This search varies the pressure for Cd2SeS (P3m1) until its mean nearest-neighbour distance comes within 0.0020 Å of 2.5883 Å. Each run uses SevenNet-l3i5 in SevenNet 0.13.0. Runs are possible only at 0, 0.5, 1, 1.5 and 2 GPa.

The first try uses 1.5 GPa and yields 2.5794 Å.

The current result is too low. It is known that pressure usually brings the atoms closer together. This points to 0.5 GPa, which gives 2.5952 Å.

A straight line through the last two results puts the target at roughly 0.94 GPa. At 1 GPa, the nearest setting available, the value is 2.5872 Å.

The result is close enough to the target of 2.5883 Å. The search stops here.